## Screening crystals of space group Fm-3m for a target formation energy

Calculations with PET-MAD-S 1.6 in UPET are run on 12 crystals of space group Fm-3m in turn. The aim is a formation energy of -2.16 eV/atom. The tolerance is 0.09 eV/atom.

The table below gives the known mean nearest-neighbour distance of each candidate. The values are taken from earlier calculations.

```
candidate,mean nearest-neighbour distance (Å)
Nb3Ru,2.7940
Cs2AgSbCl6,2.8884
Au3Pd,2.8143
Cs2NaAgF6,2.3410
Cs2RbAgF6,2.3940
Cs2PtI6,3.0080
Rb2TiCl6,2.6152
Rb2GeF6,2.0754
Na2YAuCl6,2.8397
GeF3,1.8605
Cs2KAgF6,2.3758
Ag2SeBr6,2.7745
```

The choice of candidates is guided by earlier results for crystals of space group Fm-3m. In these, the formation energy is mostly higher when the mean nearest-neighbour distance is larger.

The first calculation is for Cs2PtI6. The formation energy is -1.14 eV/atom.

This result is too high. The next candidate therefore has a smaller mean nearest-neighbour distance. It is Rb2TiCl6, with a mean nearest-neighbour distance of 2.6152 Å. Its result is -2.13 eV/atom.

Rb2TiCl6 gives -2.13 eV/atom. This meets the target of -2.16 eV/atom. The search took two runs.